Matching a target density within a set of crystals of space group Cmme

In this exercise, we search 10 crystals of space group Cmme for one with a density of 5.3 g/cm³, to within 0.4 g/cm³. Each candidate is calculated separately with PET-OMAD-S in UPET 0.3.1.

Each candidate comes with a known mean atomic mass, shown in this table.

| candidate | mean atomic mass (u) |
|---|---|
| WMo | 139.90 |
| Na4TiP2O9 | 21.61 |
| Al2CuIr | 77.43 |
| HfMoSi4 | 64.46 |
| TaWSi4 | 79.52 |
| WMoSi4 | 65.36 |
| PtRhPb4 | 187.80 |
| Zn3AsP | 60.41 |
| YSc2AlN4 | 32.73 |
| Hf4CN2 | 107.71 |

Among crystals of space group Cmme, earlier results show the density mostly rising with the mean atomic mass: a higher mean atomic mass usually means a higher density. This guides the search.

For WMo, our first candidate, the calculation gives 15.0 g/cm³. That is too high, so the next candidate should have a lower mean atomic mass: Na4TiP2O9, with 21.61 u. It gives 2.8 g/cm³. Drawing a straight line through the last two points, we expect the target at a mean atomic mass of about 45.85 u. We pick YSc2AlN4, whose mean atomic mass of 32.73 u is nearest, and get 4.8 g/cm³. The value is too low, so we choose HfMoSi4, which has a higher mean atomic mass of 64.46 u. The calculation gives 7.4 g/cm³. We need a lower result, which points to a lower mean atomic mass. Zn3AsP, with 60.41 u, gives 5.3 g/cm³. We are within the tolerance now, so the search stops here with this crystal after five runs.